At which biaxial strain in the (001) plane does the maximum atomic spin moment of VCo2NiSi2 (Pmc2_1) come to 0.921 μB, to within 0.005 μB? We answer this question with PBE calculations in VASP 6.6.1. Runs may be carried out at 0, +0.8, +1.6 and +2.4 %, and at no other settings.

Starting at +2.4 %, we obtain 0.997 μB. The first run was made at the extreme setting, and the value obtained is too high. Only settings on one side remain, so +1.6 % is taken next. It gives 0.951 μB. A linear estimate from the last two results places the target near +1.08 %. We therefore run at +0.8 %, the nearest setting available, and obtain 0.922 μB. The result is within the tolerance, so the target of 0.921 μB is met and no further runs are needed.

All of the runs described so far are summarised below in the order of their execution.

```
strain (%)  max. spin moment of an atom (μB)
2.4                                    0.997
1.6                                    0.951
0.8                                    0.922
```